To find a bulk modulus of 60.67 GPa, within 3.00 GPa, among 11 crystals of space group Pmm2 that contain phosphorus, I ran PBEsol calculations in VASP for one candidate after another.

The formation energy of each candidate is known from earlier calculations and is listed below.

| candidate | formation energy (eV/atom) |
|---|---|
| Al2In2SbAsP2 | -0.251 |
| Al4SbAsP2 | -0.380 |
| Nb2AsP | -0.916 |
| AlIn5P6 | -0.258 |
| In4SbAsP2 | -0.137 |
| B4SbAsP2 | -0.049 |
| Ga2In2SbAs2P | -0.181 |
| Ga4Sb3P | -0.156 |
| Ga4SbAsP2 | -0.264 |
| In6As4PN | -0.098 |
| Ga4As3P | -0.330 |

The choice of the next candidate is guided by earlier results for crystals of space group Pmm2 that contain phosphorus, in which a higher formation energy mostly coincided with a lower bulk modulus.

For the first candidate, Ga4Sb3P, the bulk modulus comes out as 57.11 GPa. That is too low, so the next candidate should have a lower formation energy: Ga2In2SbAs2P, at -0.181 eV/atom. It gave 59.12 GPa. That matches the target of 60.67 GPa, so this crystal is the one looked for.